This search determines the biaxial strain in the (0001) plane that brings the density of SiP2O7 (P6_3/m) to 2.653 g/cm³ (tolerance 0.010 g/cm³). Each run is a SevenNet-0 calculation in SevenNet. Runs are available only at -1.5, 0, +1.5 and +3 %.

The first run, at −1.5 %, gives 2.869 g/cm³. The current value is too high, and stretching a crystal usually lowers its density. This points to 0 % as the next setting. It gives 2.797 g/cm³. A straight line through the last two runs reaches the target at about +3.0 %. The nearest available setting, +3 %, gives 2.659 g/cm³. The search is complete after three runs, since this value is within the tolerance.